Finding the pressure that gives Al2GaInO6 (R3) a desired volume per atom

The question addressed here is at which pressure the volume per atom of Al2GaInO6 (R3) reaches 9.925 Å³, within 0.010 Å³, and it is answered by PET-OMat-S calculations in UPET. Calculations are available only at 0, 2, 4 and 6 GPa, so the answer can be given only in terms of these settings.

The search begins at 6 GPa, where the calculation yields 9.831 Å³.

The present value is too low. Given that pressure lowers the volume per atom, the appropriate step is towards 4 GPa, and the run at that setting returned 9.923 Å³.

This lies within the tolerance of the target, and the search therefore ends here.